We look for the biaxial strain in the (001) plane that gives ScGeSe2I (I-4m2) a volume per atom of 28.458 Å³, to within 0.050 Å³. Each run is a PBEsol calculation in the unnamed code. For this search, the available settings are -2.4, -1.6, -0.8 and 0 %. Values in between cannot be calculated.

We start at 0 %. The result is 29.362 Å³. Here the result is too high. It is known that stretching a crystal usually gives it more volume. Following this, we try −0.8 %. It yields 29.056 Å³.

By a straight line through the last two points, the target lies at about −2.36 %. The run at −2.4 %, the nearest setting, gives 28.428 Å³. It meets the tolerance. In total the search took three runs.

The table below lists every run described above, in the order in which it was made.

```
strain (%)  volume per atom (Å³)
0                         29.362
−0.8                      29.056
−2.4                      28.428
```